Which of 12 crystals of space group P-6m2 has a transverse speed of sound of 2.96 km/s, within 0.08 km/s? The transverse speed of sound is calculated with PET-OMAD-S in UPET, one candidate at a time.

The following table collects the mean nearest-neighbour distance of the candidates from earlier calculations.

```
candidate  mean nearest-neighbour distance (Å)
ZrTaNb2N4                                2.189
TiMoSiGe                                 2.561
Sc7GaN8                                  2.116
TaNbIr6                                  2.721
BaAlGe                                   2.857
ZrTiGe2                                  2.617
ZrHf3N4                                  2.246
ZrTiSi2                                  2.533
ZrTiC2                                   1.986
TiTaN2                                   2.168
TiMo3N4                                  2.125
Ta2VN3                                   2.151
```

Within crystals of space group P-6m2, the transverse speed of sound has mostly been lower where the mean nearest-neighbour distance is larger, according to earlier results. This rule, limited to crystals of space group P-6m2, steers the choice of candidates. The first calculation, for ZrHf3N4, gives a transverse speed of sound of 3.49 km/s. That is too high, so the next candidate has a larger mean nearest-neighbour distance: ZrTiSi2, with 2.533 Å. It gives 3.77 km/s. The rule of thumb fails for ZrTiSi2, whose result lies further from the target. Something besides the mean nearest-neighbour distance plays a part, and the search continues. Since the result lies above the target, we turn to a crystal with a larger mean nearest-neighbour distance. This is TaNbIr6, at 2.721 Å, and it gives 2.92 km/s. At 2.92 km/s, the value for TaNbIr6 is close enough to 2.96 km/s, so the search is complete after three runs.